This part concerns SrTiO3 (cubic perovskite). Using PBEsol calculations in VASP, I search for the biaxial strain in the (001) plane at which its volume per atom is 12.163 Å³, give or take 0.030 Å³. Runs are possible only at 0, +1, +2 and +3 %, so the answer has to come from these settings.

My first calculation was at +3 %. The result is 12.346 Å³. The value so far was too high. Since stretching a crystal usually gives it more volume, I moved to +1 %, on the side this points to, and obtained 11.995 Å³. Fitting a line to the last two runs puts the target at about +2.0 %, so I went to +2 % as the nearest setting. It gives 12.168 Å³. Since this is within the tolerance, no further runs were needed.